For LiH (rock salt), we search for the thickness of a film with (110) faces that gives a band gap of 2.856 eV, within 0.020 eV. Each run uses WC in FLEUR. We take the structures from an earlier relaxation with PBE. We can run the calculations only at 5.7, 8.5, 11.4 and 14.2 Å.

We start at 8.5 Å and get 3.063 eV. The value is too high. With only one run we cannot tell the direction, so a second run at 5.7 Å follows and gives 3.263 eV. The last step moves the result in the wrong direction. We turn back to 11.4 Å and get 2.926 eV. The direction is right but the step falls short. A run at 14.2 Å gives 2.860 eV. That is close enough to the target of 2.856 eV, and the search ends.